Searching crystals that contain germanium for a chosen band gap

Among 10 crystals that contain germanium, one with a band gap of 2.17 eV is sought. The tolerance is 0.20 eV. Calculations run one by one with VASP and SCAN. The following table lists each candidate with its mean atomic mass.

```json
[
  {"candidate": "SiGeSn (Pmm2)", "mean atomic mass (u)": 73.1},
  {"candidate": "Si2GeC (I2_12_12_1)", "mean atomic mass (u)": 35.2},
  {"candidate": "SiGeSn3 (Pm)", "mean atomic mass (u)": 91.4},
  {"candidate": "ZrHfGe2O8 (I-4m2)", "mean atomic mass (u)": 45.2},
  {"candidate": "Si3Ge2C (P3m1)", "mean atomic mass (u)": 40.3},
  {"candidate": "YPtGe (half-Heusler)", "mean atomic mass (u)": 118.9},
  {"candidate": "TiGeO3 (cubic perovskite)", "mean atomic mass (u)": 33.7},
  {"candidate": "Si3Ge3Sn2 (R3m)", "mean atomic mass (u)": 67.4},
  {"candidate": "Mg4SiGeO8 (F-43m)", "mean atomic mass (u)": 23.3},
  {"candidate": "GeS (R3m)", "mean atomic mass (u)": 52.3}
]
```

Earlier results for crystals that contain germanium show a trend. Those with a higher mean atomic mass mostly have a smaller band gap. This guides the choice of candidate.

The search starts with Si3Ge3Sn2. The result is 0.00 eV. The target is higher. Hence Si2GeC is tried, whose mean atomic mass is lower at 35.2 u. Its value is 1.03 eV. The result falls short. Next comes Mg4SiGeO8, with a lower mean atomic mass of 23.3 u. The calculation gives 4.71 eV. The linear estimate from the last two results is a mean atomic mass of roughly 31.5 u. TiGeO3, with 33.7 u, is the closest of those left, and its result is 2.29 eV. This is the crystal sought. The search stops after four runs.